Here the search runs over 12 crystals that contain silver. The aim is a transverse speed of sound of 2.899 km/s, within 0.050 km/s, and each candidate is calculated separately with PBEsol in VASP 6.6.1.

Previous calculations provide the volume per atom for all candidates. They are shown in the table that follows.

| candidate | volume per atom (Å³) |
|---|---|
| Ga2AgAsS2 (I-4m2) | 21.625 |
| In3AgP2Te2 (P-4m2) | 28.991 |
| AgPd3 (Cu3Au type) | 14.983 |
| Cs3AgO (P6_3/mmc) | 38.550 |
| MgAg2 (cubic Laves) | 18.800 |
| LiNbAg2S4 (P-42m) | 26.218 |
| RbAg3Br4 (Pm-3m) | 26.538 |
| Rb2AgBiCl6 (Fm-3m) | 29.945 |
| LiAgCl2 (R3m) | 22.707 |
| InCu4Ag (F-43m) | 13.874 |
| CsAg2Br3 (Cmcm) | 32.986 |
| TaNbAg2O6 (R-3) | 11.939 |

In earlier results for crystals that contain silver, the crystals whose volume per atom is larger mostly have a transverse speed of sound that is lower. This trend guides the choice.

Starting with In3AgP2Te2, we find a transverse speed of sound of 1.894 km/s.

Since the value is too low, the next candidate is AgPd3, with a smaller volume per atom of 14.983 Å³. Its result is 2.204 km/s.

The result lies below the target. We therefore turn to a crystal with a smaller volume per atom, namely TaNbAg2O6 (11.939 Å³), and obtain 2.903 km/s.

This crystal is therefore the one we were looking for.